## Target volume per atom for ScTaC2 (Pmmn): search over strain along [100] under uniaxial stress

At which strain along [100] under uniaxial stress does the volume per atom of ScTaC2 (Pmmn) reach 11.974 Å³, within 0.010 Å³? Calculations with SevenNet-0 in SevenNet 0.13.0 answer this. Runs are possible only at -3, -2, -1 and 0 %.

At 0 %, the first calculation gives 11.992 Å³. The current value is too high. Since stretching a crystal usually gives it more volume, the next run uses -2 %, which gives 11.890 Å³. The target lies between the results at -2 % and 0 %, so the next run is at -1 %, between them. It gives 11.942 Å³. The results for -1 % and 0 % bracket 11.974 Å³, and no setting lies between them. Both miss the tolerance. 0 % is the closer, at 11.992 Å³. A straight line through the two results crosses the target at about -0.4 %.